Find one of 10 crystals that contain magnesium whose shear modulus is 8 GPa, within 2 GPa. You compute the candidates one after another using MACE-MPA-0 in MACE.

The table below lists the mean nearest-neighbour distance of each candidate, taken from earlier calculations.

```
candidate           mean nearest-neighbour distance (Å)
Sr3CaMg8 (P3m1)                                    3.34
MgAu4Sn (F-43m)                                    2.96
Mg2WMoH4O10 (P1)                                   1.56
Mg6Si2SO (C2/m)                                    2.33
MgZn3Hg2Se6 (P1)                                   2.53
Mg3Zn3TeSe3S2 (Pm)                                 2.48
MgTiS3 (P1)                                        2.38
Mg4ZnO5 (I4/mmm)                                   2.12
BaLi2MgAsPO8 (P3)                                  1.81
CaMgO4 (P2_1/c)                                    1.74
```

The choice follows a trend from earlier results for crystals that contain magnesium. Where the mean nearest-neighbour distance is larger, the shear modulus is mostly lower. You start with Mg4ZnO5, which gives 101 GPa. That is too high, so the next candidate has a larger mean nearest-neighbour distance: MgAu4Sn, with 2.96 Å. It gives 8 GPa. That matches the target of 8 GPa, and the search ends after two runs.